The runs below search 12 crystals of space group P4/mmm for one whose volume per atom is 11.8 Å³, allowing 0.9 Å³ either way. Each run covers one candidate and uses PBEsol in VASP 6.6.1.

The table below lists the mean atomic mass of each candidate, which was known before the search began.

```
candidate  mean atomic mass (u)
Mn5Co4Pt                   70.6
Co3BN3                     32.8
Cd6PtRuC2                  99.5
InTlP2                     95.3
Ga2PtRh                   109.4
KLiI2                      75.0
MgHgTeSe                  107.9
Sr2NbPbO6                  57.1
Li2TaNbO6                  38.4
Tl3I2Br                   157.8
Ba2TaPO6                   58.3
Sr2CoAg                    85.5
```

Earlier results for crystals of space group P4/mmm show that those with a higher mean atomic mass mostly have a larger volume per atom. This guides the choice of candidates.

1. First, MgHgTeSe is calculated. Its volume per atom is 24.4 Å³.
2. To bring the result down, the search picks a crystal with a lower mean atomic mass: Ba2TaPO6 (58.3 u). It gives 13.3 Å³.
3. Drawing a straight line through the last two points gives a mean atomic mass of roughly 51.6 u for the target, and the nearest remaining candidate, Sr2NbPbO6 (57.1 u), yields 14.6 Å³.
4. With Sr2NbPbO6, the result went the wrong way. This shows that the mean atomic mass is not the only factor, and the search continues from here. To bring the result down, the search picks a crystal with a lower mean atomic mass: Li2TaNbO6 (38.4 u). It gives 12.1 Å³.

With this result the search is complete. It took four runs in total.